## Screening crystals of space group P3m1 for a specified shear modulus

Task: search 10 crystals of space group P3m1 for a shear modulus of 41.9 GPa within 1.0 GPa, running PET-OMat-S in UPET 0.3.1 for one candidate at a time.

Below, mean nearest-neighbour distance for each candidate, taken from earlier calculations.

| candidate | mean nearest-neighbour distance (Å) |
|---|---|
| Fe3Ni2Rh | 2.46 |
| AlIn2SbAs4 | 2.63 |
| AlInAs2 | 2.54 |
| CdSnP2 | 2.54 |
| Si12Sn3C | 2.27 |
| HfTa2CrN4 | 1.99 |
| TiSnPbC | 2.28 |
| MgZnHgTe3 | 2.76 |
| NiAuSn2 | 2.64 |
| Cd2SeS | 2.60 |

Earlier results for crystals of space group P3m1 show that a larger mean nearest-neighbour distance mostly goes with a lower shear modulus. This guides the choice.

The search begins with AlIn2SbAs4, giving 11.2 GPa. Too low, so the next pick has a smaller mean nearest-neighbour distance: Si12Sn3C, 2.27 Å, giving 44.4 GPa. A straight line through the last two results puts the target at a mean nearest-neighbour distance of about 2.30 Å. Of the crystals left, TiSnPbC comes nearest (2.28 Å), and it gives 28.5 GPa. After three runs, the search for 41.9 GPa stops without a match. The results and the search rule require a mean nearest-neighbour distance between 2.27 Å and 2.28 Å, and none of the remaining candidates lies in that interval. The nearest value found was 44.4 GPa, for Si12Sn3C.